### A crystal with a chosen effective electron mass among crystals that contain aluminium

Among 9 crystals that contain aluminium, one with an effective electron mass of 0.04 mₑ is sought. The tolerance is 0.01 mₑ. Candidates are calculated one after the other with r2SCAN+D3(BJ) in VASP. Relaxation of the structures was done first, with r2SCAN. Earlier calculations supply the minimum direct gap. The table gives it for every candidate.

```
candidate	minimum direct gap (eV)
AlIn5P6 (Cm)	1.4
MgAlInO4 (Imma)	3.4
Al5Sb3As2 (R3m)	0.8
Al2AsP (R3m)	2.6
Al4Ga2Sb5As (Cm)	0.8
Al2Ga2InAs5 (Cm)	1.3
Al5As4P (R3m)	2.6
AlGaIn4As6 (Cm)	0.5
Al7Sb2P5 (R3m)	1.1
```

The candidates are crystals that contain aluminium. For such crystals that contain aluminium, earlier results link a larger minimum direct gap with a larger effective electron mass in most cases. The choice relies on this link. The search starts with Al5As4P. The result is 0.32 mₑ. The result is above the target. So a crystal with a smaller minimum direct gap comes next: AlGaIn4As6, at 0.5 eV. It yields 0.03 mₑ. The match is found. The search ends here, after two runs.